We want the band gap of TaCuS3 (Pnma) to come to 0.675 eV, within 0.004 eV, by changing the biaxial strain in the (001) plane. Calculations with r2SCAN in VASP 6.6.1 show when it does. Only the settings 0, +0.5, +1 and +1.5 % are available for runs.

Start with 0 %: the result is 0.619 eV.

The first result, taken at an end of the range, was too low. That leaves settings on one side only, so we go on with +1 %, which yields 0.678 eV.

The result is within the tolerance, so no more runs are needed. The search took two runs.

For exactly 0.675 eV, interpolation between the runs gives about +0.949 %.